The task is to set the biaxial strain in the (0001) plane so that the Fermi velocity of TaNbC2 (P-6m2) is 3.685 ×10⁵ m/s, give or take 0.020 ×10⁵ m/s. We use PBEsol calculations in Elk. The relaxation of the structures was done beforehand, with LDA. The runs are limited to -2.4, -1.6, -0.8 and 0 %.

We start at 0 %. The result is 3.477 ×10⁵ m/s.

The search started at one end of the range, and the result was too low. That leaves only the settings on one side. I chose −1.6 % for the next run. The result was 3.685 ×10⁵ m/s.

So the target of 3.685 ×10⁵ m/s is met within the tolerance. It took two runs.